This entry seeks, among 14 films that contain tantalum, one with a surface energy of 0.612 J/m², within 0.090 J/m². The surface energy is calculated for one candidate at a time with SevenNet-0 in SevenNet. Earlier calculations give the mean nearest-neighbour distance of each candidate, as listed below.

| candidate | crystal structure | film | mean nearest-neighbour distance (Å) |
|---|---|---|---|
| Ta5RuW4(110) | P4/mmm | 6.8 Å | 2.703 |
| ScTaO4(010) | C2/c | 16.2 Å | 1.949 |
| Ta2O5(010) | Cmmm | 19.5 Å | 1.935 |
| TiTa2(0001) | P-3m1 | 11.3 Å | 2.703 |
| TaMo(100) | Cmmm | 6.4 Å | 2.679 |
| TaMoN2(10-10) | P-3m1 | 7.4 Å | 2.126 |
| Ba2LaTaO6(010) | C2/m | 12.1 Å | 2.176 |
| Ta2NbC3(001) | I4/mmm | 20.0 Å | 2.210 |
| Ta5NbC6(010) | C2/m | 4.8 Å | 2.187 |
| Ta2Si(101) | I4/mcm | 7.9 Å | 2.579 |
| LuTaO4(010) | Pc | 5.1 Å | 1.965 |
| LiTaO3(0001) | R-3 | 4.8 Å | 1.965 |
| TaNb2P3(11-20) | P-6m2 | 6.7 Å | 2.484 |
| TaNbAl6(010) | C2/m | 9.6 Å | 2.713 |

In earlier results for films that contain tantalum, crystals whose mean nearest-neighbour distance is larger mostly had a higher surface energy. The search follows this rule within the family.

TaMoN2(10-10) comes first. Its surface energy is 1.213 J/m².

Since the result exceeds the target, Ta2O5(010) follows, its mean nearest-neighbour distance being smaller at 1.935 Å. The result is 0.613 J/m².

That value meets the target of 0.612 J/m², so this crystal is the one looked for.